## Screening crystals that contain mercury for a target band gap

The question addressed is which of 10 crystals that contain mercury reaches a band gap of 0.32 eV, within 0.03 eV. The band gap is obtained candidate by candidate from MS2 calculations in VASP. The crystal structures used in these calculations had previously been relaxed with r2SCAN. The following table gives the known mean atomic mass for every candidate.

| candidate | structure | mean atomic mass (u) |
|---|---|---|
| Zn5HgTe6 | Cm | 107.76 |
| Mg2Hg2Ge3PbAs8 | C2 | 92.14 |
| Cu2HgSiS4 | I-42m | 60.50 |
| Hg3TeSe2 | P-3m1 | 147.89 |
| Hg3Te2Se | Imm2 | 155.99 |
| Cu2HgSiSe4 | I-42m | 83.96 |
| La2Hg3Pt3 | Amm2 | 183.10 |
| Cd2HgTeSeS | C2 | 110.67 |
| Cs2HgPBr6 | P4/mmm | 97.68 |
| Cu2HgSiSe2S2 | Fmm2 | 72.23 |

For crystals that contain mercury, earlier results indicate that the band gap is mostly smaller where the mean atomic mass is higher. This trend is used to choose the next candidate.

1. The first calculation, for Zn5HgTe6, gives 1.04 eV.
2. Since the result is too high, the search moves to a higher mean atomic mass. The candidate La2Hg3Pt3, whose mean atomic mass is 183.10 u, gives 0.00 eV.
3. A linear estimate from the two latest results gives a mean atomic mass of approximately 159.92 u. Of the candidates not yet calculated, Hg3Te2Se lies nearest at 155.99 u, and it yields 0.00 eV.
4. The value is below the target. A lower mean atomic mass is therefore sought, and Cd2HgTeSeS (110.67 u) is calculated next, giving 0.26 eV.

On the basis of the results so far and the rule that guided the search, the wanted crystal should have a mean atomic mass between 107.76 u and 110.67 u. None of the remaining untried candidates lies in that range, so the search ends here without a match. The closest result was that of Cd2HgTeSeS, with 0.26 eV.